Screening of crystals of two elements for a target density

This section describes a search among 14 crystals of two elements for a density of 5.05 g/cm³ (tolerance 0.50 g/cm³). Candidates were calculated sequentially with LDA in VASP. The candidates and their known mean atomic mass are as follows.

```
candidate   structure  mean atomic mass (u)
NbCu        rock salt                 78.23
TeH         rock salt                 64.30
PtMo             Pmma                145.52
GaP         rock salt                 50.35
InSb        rock salt                118.29
Tc3Ge           Fm-3m                 90.91
HgTe         wurtzite                164.09
HfRh3      Cu3Au type                121.81
Ta2H             C222                120.97
TiAl3      Cu3Au type                 32.20
PbSe        rock salt                143.09
NbC         rock salt                 52.46
Si7C               Cm                 26.08
VSi2           P6_222                 35.70
```

Earlier results for crystals of two elements show that those with a higher mean atomic mass mostly have a higher density, and this trend was used to guide the choice of candidates.

Starting with NbC, the calculated density is 8.04 g/cm³. The value lies above the target. The next candidate, Si7C, has a lower mean atomic mass of 26.08 u and yields 2.57 g/cm³. A straight line through the last two results puts the target at a mean atomic mass of about 38.04 u. Of the remaining candidates, VSi2 comes closest (35.70 u), and it gives 4.86 g/cm³. This is the crystal sought, identified after three runs.